Matching a wanted band gap within crystals of space group Imm2

The task is to find a band gap of 2.044 eV, within 0.080 eV, among 10 crystals of space group Imm2. Candidates are calculated one at a time using AM05 in VASP. The crystal structures had been relaxed with r2SCAN before these calculations. The known mean atomic mass of all candidates is listed in the following table.

```
candidate       mean atomic mass (u)
Cu2GeTe3                       97.09
NaLi2Lu3Rh3Sb3                102.98
Ba3In2S3O3                     71.44
Zr2SiGeO8                      34.26
Pd3Rh5Mo                      103.31
GaIn4Bi2P3                    103.99
Ba3In2Te3O3                    97.49
ScAl2GaO6                      26.46
Ga3Sb2As                       87.94
Y3AlInN5                       47.86
```

Candidates are chosen using a trend seen in earlier results for crystals of space group Imm2. Those with a higher mean atomic mass mostly show a smaller band gap. We begin with Ga3Sb2As, which gives 0.000 eV. To raise the value, the next candidate has a lower mean atomic mass. This is ScAl2GaO6 at 26.46 u, giving 2.724 eV. The straight line through the last two results reaches the target at a mean atomic mass of about 41.81 u. Next is Y3AlInN5, whose mean atomic mass of 47.86 u is nearest, and the result is 0.852 eV. Linear estimate from the last two results: a mean atomic mass of about 34.23 u. The nearest remaining candidate, Zr2SiGeO8 at 34.26 u, gives 2.027 eV. This is within the tolerance, so this crystal is the one sought.